At which strain along [110] under uniaxial stress does the static permittivity of SiO2 (rutile) come to 10.7, within 0.1? This was answered with PBEsol calculations in the unnamed code. Runs were possible only at -1.2, 0, +1.2 and +2.4 %.

The first run, at 0 %, gave 10.9.

Since the result was too high and the direction was not yet known, a run at +2.4 % was added. It returned 12.3.

The direction was wrong, so the search turned to -1.2 %, which gave 10.6.

The search stopped at -1.2 %, where the result of 10.6 met the target.